At which pressure does the lattice parameter c of MoSnO4F2 (Pmmm) reach 7.7353 Å, within 0.0050 Å? We answer this with PBE calculations in VASP. We can only run the calculation at the following settings: 0, 2, 4 and 6 GPa.

The first run, at 0 GPa, gives 7.8464 Å. At this point the value is too high. Recall that pressure usually shortens the lattice parameters. Following this, we move to 2 GPa, which gives 7.8071 Å.

The linear estimate from the two latest results is about 5.7 GPa. The closest setting to that is 6 GPa, which gives 7.7386 Å. Since this lies within the tolerance, we stop here.